Target: a minimum direct gap of 1.016 eV ± 0.010 eV for Sb2O5 (P2_1/c). The setting varied is biaxial strain in the (100) plane, and each run is an r2SCAN calculation in VASP 6.6.1. The available settings are limited to -1.6, -0.8, 0, +0.8 and +1.6 %.

The search begins at 0 %, which yields 0.961 eV. The value is below the target. With only one point the direction is unclear, so +0.8 % is tried next, giving 0.894 eV. The last two runs, joined by a straight line, point to about -0.66 %. Taking the nearest available setting, -0.8 %, gives 1.020 eV. This is within the tolerance of the target, so the search ends here.

The following table sets out each of these runs in turn, from first to last.

| strain (%) | minimum direct gap (eV) |
|---|---|
| 0 | 0.961 |
| 0.8 | 0.894 |
| -0.8 | 1.020 |